### Searching crystals that contain caesium for a target transverse speed of sound

We look for a crystal with a transverse speed of sound of 1.66 km/s, allowing 0.03 km/s, among 11 crystals that contain caesium. One candidate at a time is calculated with PBEsol in the unnamed code. For each candidate, the volume per atom is already known from previous calculations:

```
candidate            volume per atom (Å³)
ThCs2F6 (P-62m)                    18.913
Cs4TiGeCl12 (R-3m)                 29.510
Cs2LiGaH5F (Cm)                    16.096
Cs2PtH3F3 (Fmm2)                   18.839
CsRb3Pb4Br12 (Pm)                  35.176
CsRbPb2Br6 (Pmn2_1)                35.669
Cs2InCuO2 (C2/m)                   30.266
Cs2PtI2Cl2 (Cmmm)                  39.721
Cs2SeBr6 (Fm-3m)                   33.802
Cs2WI6 (Fm-3m)                     39.423
Cs2LiGaH6 (P-3m1)                  15.328
```

For crystals that contain caesium, previous results suggest a simple guide: where the volume per atom is larger, the transverse speed of sound is mostly lower. The candidates are picked with this in mind. The search starts with Cs2PtH3F3, which gives 1.19 km/s. Since the result lies below the target, we turn to a crystal with a smaller volume per atom. This is Cs2LiGaH6, at 15.328 Å³, and it gives 1.97 km/s. The last two points, on a straight line, reach the target at a volume per atom near 16.723 Å³. The nearest candidate still untried is Cs2LiGaH5F (16.096 Å³), which gives 1.68 km/s. That is within the tolerance of the target, and this crystal is the one we wanted.